The question is at which pressure the Fermi velocity of HfN (rock salt) reaches 11.13 ×10⁵ m/s, within 0.01 ×10⁵ m/s. Calculations with PBEsol in VASP 6.6.1 answer it. The calculations cover only the settings 0, 2, 4, 6 and 8 GPa.

Starting at 0 GPa, the value is 11.06 ×10⁵ m/s. The opening run used the extreme setting at one end. Its result was too low. So the search moves inward to 2 GPa. This gives 11.13 ×10⁵ m/s. This meets the target of 11.13 ×10⁵ m/s within the tolerance. The search is complete.